Which biaxial strain in the (100) plane gives Fe4Ni2PdPt (Pmm2) a mean nearest-neighbour distance of 2.46 Å, within 0.01 Å? Calculations with PBEsol in VASP 6.6.1 settle this. We pick the answer from -4.5, -3, -1.5 and 0 %, because those are the only settings we can run.

We start at 0 % and get 2.55 Å. So far the result is too high. We know that stretching a crystal usually moves its atoms apart, so the next run uses -1.5 % and gives 2.54 Å. The last step goes the right way but not far enough, so we continue to -4.5 %. It gives 2.46 Å. This lies within the tolerance, so the search stops here after three runs.